Looking through crystals of three elements for the right volume per atom

The question was which of these 12 crystals of three elements reaches a volume per atom of 9.7 Å³, give or take 0.8 Å³. I worked through them one by one with r2SCAN in the unnamed code. Here are the candidates with their mean atomic mass, which I had beforehand:

```
candidate,structure,mean atomic mass (u)
Zr4BN3,Pm-3m,52.22
Hg3TeSe2,P3m1,147.89
HfVSi4,Amm2,56.96
Al4SbAs3,Amm2,56.81
Ba3SiSe,P3m1,103.81
AlGa2Sb3,C222_1,88.62
HfTi3N4,C2/m,47.26
MgCuBi,half-Heusler,98.94
TlCu7O4,C2/m,59.43
LiCo2Sn,Heusler,60.88
NiPtSi2,Pmn2_1,77.49
In2PN,R3m,68.66
```

From what we already know about crystals of three elements, a larger volume per atom usually comes with a higher mean atomic mass. That guided the next pick.

1. For Zr4BN3, my first calculation, I got 12.6 Å³.
2. The result exceeded the target, and a candidate with a lower mean atomic mass was chosen, HfTi3N4 at 47.26 u. This gave 10.1 Å³.

That makes this the crystal I was after, matching 9.7 Å³ closely enough.